For Ge (P6_3/mmc), the thickness of a hydrogen-capped film with (11-20) faces is sought at which the minimum direct gap equals 3.4 eV to within 0.1 eV. The runs were made in VASP 6.6.1 with r2SCAN. The choice of setting is confined to 4, 6, 8 and 10 Å, as runs cannot be performed anywhere else.

A first run was made at 6 Å, giving 2.6 eV. As the value is too low and the direction could not yet be judged, a second run was carried out at 4 Å. A value of 3.4 eV was obtained. This agrees with the target of 3.4 eV within the tolerance. The search is therefore completed, after two runs.